At what thickness of a film with (001) faces does the electron affinity of LaBiO4 (C2/c) reach 4.582 eV, within 0.002 eV? To be settled by BLYP calculations in Quantum ESPRESSO. Geometries: taken from a prior relaxation with HSE06. The available settings are 4.1, 6.2, 8.3 and 10.3 Å. No runs are possible between or beyond them.

First run at 6.2 Å: 4.340 eV.

Since the value is too low and one run cannot show the trend, a run at 10.3 Å follows. It gives 4.582 eV. This is close enough to 4.582 eV, so the search ends here, after two runs.